This search asks at which strain along [001] under uniaxial stress the transverse strain of BaSrHfTiO6 (Pmmm) reaches -0.359 %, within 0.040 %. PBE calculations in VASP 6.6.1 answer it. Runs exist only at the following settings: -1.5, -0.75, +0.75 and +1.5 %.

The search begins at -0.75 %, which gives 0.183 %.

So far the result is too high. Because a crystal that is stretched in one direction usually shrinks across it, the next run uses +1.5 % and obtains -0.349 %.

The target, -0.359 %, is reached within the tolerance, and the search stops.